Finding a chosen elastic constant C44 among crystals that contain titanium

Here the question is which of 12 crystals that contain titanium gives an elastic constant C44 of 62.6 GPa. A deviation of 2.0 GPa is allowed. The elastic constant C44 is calculated candidate by candidate, using SevenNet-l3i5 in SevenNet 0.13.0. Each candidate's volume per atom comes from an earlier calculation. The table gathers these values.

\begin{tabular}{lr}
\hline
candidate & volume per atom (Å³) \\
\hline
Zr2HfTiN4 (I-4m2) & 11.53 \\
HfTiSiC (R3m) & 14.35 \\
Ti3V3Al2C4 (P3m1) & 11.89 \\
Nd2Ti2SeO5 (P4/mmm) & 14.52 \\
TiAlCuPt (P4mm) & 14.74 \\
TiNbPb2O6 (R3m) & 13.29 \\
HfTi4V2N7 (R3m) & 9.64 \\
Ti3Co3SiGe2 (P-6) & 13.49 \\
TiMoC (P3m1) & 12.69 \\
Ca2TiRuO6 (P4/mmm) & 11.89 \\
ZrTiO2 (P-6) & 11.54 \\
KLaTi2O6 (Fm-3m) & 12.16 \\
\hline
\end{tabular}

Among crystals that contain titanium, a larger volume per atom mostly goes with a lower elastic constant C44. Earlier results show this. We use it to pick the next candidate. The search begins with KLaTi2O6. The elastic constant C44 is 93.8 GPa. This lies above the target. A larger volume per atom should help. Ti3Co3SiGe2 is taken next, with a volume per atom of 13.49 Å³. The result is 73.8 GPa. A linear estimate from the last two results gives a volume per atom of about 14.23 Å³. HfTiSiC is nearest among those left. Its volume per atom is 14.35 Å³, and it gives 81.9 GPa. Against the rule of thumb, HfTiSiC moved the result away from the target. The volume per atom is not the only factor. The search continues. Since the result is too high, TiAlCuPt is chosen next for its larger volume per atom of 14.74 Å³, and it gives 60.6 GPa. The value lies within the tolerance. The crystal we wanted has been found.